Search over pressure for the target density of InSbTe3 (Immm)

This entry tracks a search for the pressure that brings the density of InSbTe3 (Immm) to 6.944 g/cm³, within 0.040 g/cm³, using PBE calculations in VASP. Calculations are available only at the following settings: 0, 2, 4 and 6 GPa.

At 0 GPa, the starting point, the result is 6.443 g/cm³. The value so far is too low. Since pressure raises the density, the next setting to try is 4 GPa, which gives 6.959 g/cm³. The search is finished: the result lies within the tolerance, reached in two runs. Interpolation between the runs gives about 3.88 GPa as the setting for exactly 6.944 g/cm³.